Finding the pressure that gives LiNbSe2 (P6_3/mmc) a wanted volume per atom

The question here concerns LiNbSe2 (P6_3/mmc): what pressure brings its volume per atom to 15.5 Å³, give or take 0.4 Å³? Calculations with PBE, carried out in the unnamed code, provide the answer. In answering it, we can draw only on calculations at -2, -1, 0, 3, 7, 15, 30, 50, 75 and 100 GPa, the settings at which runs are possible.

Starting at 100 GPa, we obtain 11.2 Å³. The result up to this point is too low. It is known that pressure lowers the volume per atom, so the setting has to be shifted accordingly, and with 75 GPa the calculation gives 12.0 Å³. The previous step moved toward the target without reaching it. We therefore continue to 30 GPa, where the result is 14.3 Å³.

From the last two points, a straight line hits the target at about 6.5 GPa. Running at 7 GPa, as close as the settings allow, yields 16.8 Å³. If the last two results are joined by a straight line, the target falls at about 19.0 GPa. The closest setting on offer is 15 GPa, which gives 15.7 Å³. With this result inside the tolerance, the search stops, having taken five runs in total.